Our task is to find the biaxial strain in the (0001) plane that brings the volume per atom of SiC (P6_3mc) to 10.130 Å³, within 0.020 Å³. Each trial is a calculation with EDIP, run in LAMMPS. Not every setting can be computed. The runs are limited to -2.4, -1.6, -0.8 and 0 %.

At 0 %, the starting point, the value comes out as 10.377 Å³.

Here the result is too high. Since stretching a crystal usually gives it more volume, we can tell where to look rather than guess. The next run uses −1.6 %, and it yields 10.123 Å³. The result lies within the tolerance, so no further runs are needed.